Here we have 11 crystals of space group Cmmm, and we look for one with a net spin moment per atom of 2.208 μB, within 0.050 μB. The net spin moment per atom is calculated for one candidate at a time with PBE in VASP. The crystal structures themselves come from an earlier relaxation with PBEsol, a separate method. Before we start, it helps to look at the density of states near the Fermi level of each candidate. These values come from earlier calculations:

| candidate | DOS within 0.2 eV of the Fermi level (states/eV per atom) |
|---|---|
| NaMnH4 | 0.200 |
| VWSe4 | 0.774 |
| FeCuH4 | 0.430 |
| CoCu3 | 0.679 |
| Fe2Ni2N | 1.031 |
| NbCrTe4 | 0.674 |
| NbCrS4 | 0.476 |
| Mn3Zn2Ag | 0.897 |
| Fe7Ni | 1.098 |
| Mn3Zn2Cd | 0.836 |
| Mn4Zn5Ni | 0.577 |

For crystals of space group Cmmm, a higher density of states near the Fermi level mostly goes with a larger net spin moment per atom, as earlier results show. That helps us decide which candidate to try. The first candidate is NaMnH4, which gives 0.472 μB. That is too low, so next we try a crystal with a higher density of states near the Fermi level: Mn3Zn2Ag, whose density of states near the Fermi level is 0.897 states/eV per atom. It gives 1.630 μB. Too low. So we look for a higher density of states near the Fermi level and choose Fe7Ni, at 1.098 states/eV per atom. Its result is 2.194 μB. So this is the crystal we were looking for, and the search stops here after three runs.